The question addressed here is which of 8 crystals of three elements reaches a maximum zone-centre phonon frequency without LO shift of 161.19 cm⁻¹, with a tolerance of 20.00 cm⁻¹. It is answered by calculating the maximum zone-centre phonon frequency without LO shift with PBE+D3 in CP2K, candidate by candidate. The following table lists the mean nearest-neighbour distance of the candidates, taken from previous calculations.

| candidate | mean nearest-neighbour distance (Å) |
|---|---|
| LiSbTe2 (R-3m) | 3.019 |
| ZnIn2S4 (I-4) | 2.395 |
| Ga2BiN3 (Imm2) | 2.031 |
| ZnSnBr6 (R3) | 2.647 |
| SrCd2As2 (P-3m1) | 2.819 |
| Hg2TeS (P3m1) | 2.636 |
| GaIn3P4 (P-43m) | 2.465 |
| SiPbC2 (P6_3mc) | 1.979 |

Previous results for crystals of three elements suggest that the maximum zone-centre phonon frequency without LO shift is mostly lower when the mean nearest-neighbour distance is larger, and the candidates are chosen accordingly.

The initial calculation, for Hg2TeS, returns 236.23 cm⁻¹. Too high, so SrCd2As2 is tried next, with a larger mean nearest-neighbour distance of 2.819 Å. Its result is 165.59 cm⁻¹. With this result inside the tolerance, the crystal sought has been found after two runs.